# A search among crystals that contain selenium for a chosen longitudinal speed of sound

To find a crystal among 14 crystals that contain selenium with a longitudinal speed of sound of 3.524 km/s, within 0.070 km/s, the candidates were calculated one by one with r2SCAN+D3(BJ), using the unnamed plane-wave code.

The volume per atom of each candidate was already known from earlier calculations and is listed below.

\begin{tabular}{lrr}
\hline
candidate & structure & volume per atom (Å³) \\
\hline
PdTeSe & P3m1 & 21.9 \\
ZrSe2 & P2\_1/c & 23.2 \\
Zn3Hg3Te2Se3S & P31m & 26.8 \\
TeSe & C2 & 30.4 \\
ZrSe2 & Pca2\_1 & 23.0 \\
CdSe & wurtzite & 28.4 \\
InAgSe2 & I-42d & 27.6 \\
TeSe5 & C2 & 28.3 \\
ScGaAu2Se4 & P-3m1 & 24.3 \\
Zn3Hg3TeSe3S2 & P31m & 25.2 \\
ZnHgTeSe & R3m & 28.5 \\
ZnHgSeS & R3m & 23.8 \\
Na7LiSe4 & P-43m & 24.4 \\
Te5Se & C2 & 33.1 \\
\hline
\end{tabular}

For crystals that contain selenium, a larger volume per atom had mostly coincided with a lower longitudinal speed of sound in earlier results, so candidates were selected with this in mind.

1. The search began with TeSe, which gave 2.631 km/s.
2. As the result lay below the target, Zn3Hg3TeSe3S2 was taken next for its smaller volume per atom of 25.2 Å³, and it gave 3.557 km/s.

With this result the crystal being looked for had been found, after two runs.